At which biaxial strain in the (0001) plane does the volume per atom of GaS (P6_3/mmc) reach 21.7 Å³, within 0.1 Å³? I answer this with PET-MAD-S 1.6+D3(BJ) calculations in UPET 0.3.1. Only the following settings can be used for a run: -1.5, 0, +1.5 and +3 %.

Starting at 0 %, I get 21.4 Å³.

So far the result has been too low. Stretching a crystal usually gives it more volume, which is why I chose +1.5 % for the next run. The result was 21.9 Å³. This search found no setting within the tolerance. The target, 21.7 Å³, lies between the results of the neighbours 0 % and +1.5 %. I keep +1.5 % as the closest, with 21.9 Å³, and a linear estimate between the two gives about +0.9 %.